Which of 11 crystals of space group P-3m1 that contain nitrogen has a minimum direct gap of 3.8 eV, within 0.1 eV, is settled here by calculating the candidates one after another with HSE06 in VASP 6.6.1. Prior to the calculations reported here, each structure was relaxed with PBE. Listed below is the mean atomic mass of each candidate, which is already known.

```json
[
  {"candidate": "Ca2NF", "mean atomic mass (u)": 28.3},
  {"candidate": "ScAl2N3", "mean atomic mass (u)": 23.5},
  {"candidate": "YScInN3", "mean atomic mass (u)": 48.5},
  {"candidate": "AlGa2N3", "mean atomic mass (u)": 34.7},
  {"candidate": "Ga2InN3", "mean atomic mass (u)": 49.4},
  {"candidate": "YGa2N3", "mean atomic mass (u)": 45.1},
  {"candidate": "Y2InN3", "mean atomic mass (u)": 55.8},
  {"candidate": "ScGaInN3", "mean atomic mass (u)": 45.3},
  {"candidate": "YAl2N3", "mean atomic mass (u)": 30.8},
  {"candidate": "ScInN2", "mean atomic mass (u)": 46.9},
  {"candidate": "YIn2N3", "mean atomic mass (u)": 60.1}
]
```

For crystals of space group P-3m1 that contain nitrogen, earlier results indicate that a higher mean atomic mass usually comes with a smaller minimum direct gap. The search uses this as a guide.

For YAl2N3, the first candidate, the minimum direct gap comes out as 2.6 eV. With the value too low, ScAl2N3 follows, having a lower mean atomic mass of 23.5 u. It gives 3.8 eV. The tolerance is satisfied, which identifies this crystal as the one the search was looking for.